Which of the crystals of two elements has the wanted density?

Which of these 13 crystals of two elements has a density of 4.206 g/cm³, within 0.400 g/cm³? To answer that, the candidates were calculated one at a time with PBE in VASP. Before starting, we already had the mean atomic mass for all candidates, given in the following table.

| candidate | mean atomic mass (u) |
|---|---|
| ZnTe (NiAs type) | 96.49 |
| AlSb (Cmcm) | 74.37 |
| Si5Ge (Cmc2_1) | 35.51 |
| TaW2 (CdI2 type) | 182.88 |
| FeCo (CsCl type) | 57.39 |
| RhPb (NiAs type) | 155.06 |
| Zr3N2 (R-3c) | 60.34 |
| Si11Pb (P3m1) | 43.01 |
| RuSi (rock salt) | 64.58 |
| KCl (P6_3/mmc) | 37.27 |
| FeNi5 (P-3m1) | 58.22 |
| HfBe5 (P6/mmm) | 37.26 |
| Sc3P2 (P4/m) | 39.36 |

For crystals of two elements, earlier results suggest a trend: the mean atomic mass and the density tend to rise together, so those with a higher mean atomic mass mostly have a higher density. This guides which one to pick.

The first candidate is FeNi5, and its density comes out at 8.776 g/cm³.

The value is too high. Going to a lower mean atomic mass leads to Si5Ge at 35.51 u, which gives 2.626 g/cm³.

From a linear estimate based on the last two results, a mean atomic mass of about 41.34 u is needed. Among the remaining crystals Si11Pb, at 43.01 u, is nearest to that. It gives 3.269 g/cm³.

That is too low, so the next candidate should have a higher mean atomic mass: FeCo, with a mean atomic mass of 57.39 u. It gives 8.300 g/cm³.

So the search ends here with no hit. It is worth seeing how that conclusion is reached. The results and the guiding rule together say the wanted crystal should have a mean atomic mass between 43.01 u and 57.39 u, and when I checked the candidates we had not run yet, none of them fell between those values. The closest result was Si11Pb's, at 3.269 g/cm³.